For Si4GeSn3 (Cm), the biaxial strain in the (001) plane is sought that gives a mean nearest-neighbour distance of 2.44 Å to within 0.01 Å. Each setting is evaluated with r2SCAN in VASP 6.6.1. Because the runs were restricted to -4.5, -3, -1.5 and 0 %, intermediate settings are not considered here.

Starting at −3 %, the calculation returns 2.46 Å.

It is known that stretching a crystal usually moves its atoms apart. With the current value too high, the search therefore continues at −4.5 %, where the result is 2.44 Å.

Since the target of 2.44 Å is met within the tolerance, the search stops here.